For Sr (fcc), the pressure is varied until the volume per atom is 49.6 Å³ within 0.6 Å³. All runs use PBEsol in the unnamed code. No settings other than -2, 0, 0.3, 0.7, 5 and 7.5 GPa are available for runs.

Starting at 0 GPa gives 51.9 Å³. So far the result is too high, and because pressure lowers the volume per atom, the search moves to 5 GPa: 40.0 Å³. The last two runs, joined by a straight line, put the target at about 0.97 GPa. The run at 0.7 GPa, nearest available, gives 49.3 Å³. The result is within the tolerance, and the search stops.